Using PET-OMat-S in UPET, we calculate the mean nearest-neighbour distance of 12 crystals that contain iridium one at a time until we find one at 2.425 Å, within 0.020 Å.

The mean atomic mass is already known for each candidate and is listed in the table below.

```json
[
  {"candidate": "ZrCo5IrGe6 (Cmm2)", "mean atomic mass (u)": 78.0},
  {"candidate": "TiNbAl3IrRu4 (Amm2)", "mean atomic mass (u)": 81.8},
  {"candidate": "CuIrWMo (Pmm2)", "mean atomic mass (u)": 133.9},
  {"candidate": "Zr2Ni2IrRuSi4 (C222)", "mean atomic mass (u)": 70.5},
  {"candidate": "LaScIr4 (F-43m)", "mean atomic mass (u)": 158.8},
  {"candidate": "PtIrSi (half-Heusler)", "mean atomic mass (u)": 138.5},
  {"candidate": "CoIr3C (P4/mmm)", "mean atomic mass (u)": 129.5},
  {"candidate": "PdIrSi (P-62m)", "mean atomic mass (u)": 108.9},
  {"candidate": "Ni2CuIr3 (P3m1)", "mean atomic mass (u)": 126.3},
  {"candidate": "Ir2RuWO8 (Cmmm)", "mean atomic mass (u)": 66.4},
  {"candidate": "PtIrWMo (Pmmm)", "mean atomic mass (u)": 166.8},
  {"candidate": "TaVIr2 (P4/mmm)", "mean atomic mass (u)": 154.1}
]
```

Within crystals that contain iridium, earlier results link a higher mean atomic mass to a larger mean nearest-neighbour distance in most cases. This relation shapes the choice of candidates. A first run for Ni2CuIr3 yields 2.581 Å. The target lies lower, so we went to a crystal with a lower mean atomic mass: PdIrSi, at 108.9 u, which gives 2.429 Å. This crystal is the one we were looking for, so the search stops here.